We next determine the biaxial strain in the (0001) plane that gives Cd2AsCl (P3m1) a mean nearest-neighbour distance of 2.6383 Å, within 0.0020 Å, through a series of PBE calculations in VASP. Runs are available at -2.4, -1.2, 0, +1.2 and +2.4 % and at no other settings.

The first run, at 0 %, gives 2.6494 Å.
The value so far is too high. Since stretching a crystal usually moves its atoms apart, the next run moved to -1.2 %, which gave 2.6380 Å.
The result falls within the tolerance, so this setting is the one we keep.
If we interpolate between the calculated points, a value of exactly 2.6383 Å corresponds to about -1.17 %.